The task was to determine at which strain along [100] under uniaxial stress Al4CuRu (C2/m) has a volume per atom of 13.934 Å³ to within 0.010 Å³. I answered it with r2SCAN runs in VASP 6.6.1. My runs are restricted to a fixed set of settings, namely -3, -1.5, 0, +1.5 and +3 %.

The first run, at 0 %, gave 13.812 Å³. At this point the result is too low. I know that stretching a crystal usually gives it more volume, so the next setting to try is +3 %. It gave 13.935 Å³. The result lies within the tolerance of the target, so no further runs are needed. The exact target of 13.934 Å³ corresponds to roughly +2.98 %, interpolated between the runs.